I sought the pressure at which the lattice parameter c of NiPdSi2 (P4mm) comes to 4.8897 Å with a tolerance of 0.0020 Å, running PET-MAD-S 1.6 calculations in UPET at several settings. The available data are limited to the settings 0, 1.5, 3 and 4.5 GPa.

The first run, at 0 GPa, gives 4.9020 Å. The value so far is too high. Since pressure usually shortens the lattice parameters, I move to 3 GPa, which gives 4.8865 Å. The results at 0 GPa and 3 GPa fall on either side of the target. A run at 1.5 GPa, between them, gives 4.8940 Å. Since the results for 1.5 GPa and 3 GPa enclose the target of 4.8897 Å and no setting lies between these two, the search cannot go further, although neither result is within the tolerance. A linear estimate puts the target at about 2.4 GPa. The best available setting is 3 GPa, with 4.8865 Å.

Every run mentioned above is listed in the next table, in the sequence in which I carried them out.

```
pressure (GPa)   c (Å)
0               4.9020
3               4.8865
1.5             4.8940
```